Which biaxial strain in the (001) plane brings the maximum zone-centre phonon frequency without LO shift of GaAs (zinc blende) to 263 cm⁻¹, within 1 cm⁻¹, was established by successive PW91 calculations with SIESTA. Calculations are available only at -2.4, -1.6, -0.8 and 0 %, so the search is confined to these settings.

The first calculation, at 0 %, gives 252 cm⁻¹.

With the first run placed at one end of the range of settings and its result too low, the remaining candidates all lay on one side, and the following run, at -1.6 %, gave 263 cm⁻¹. That result falls within the tolerance, which brought the search to an end.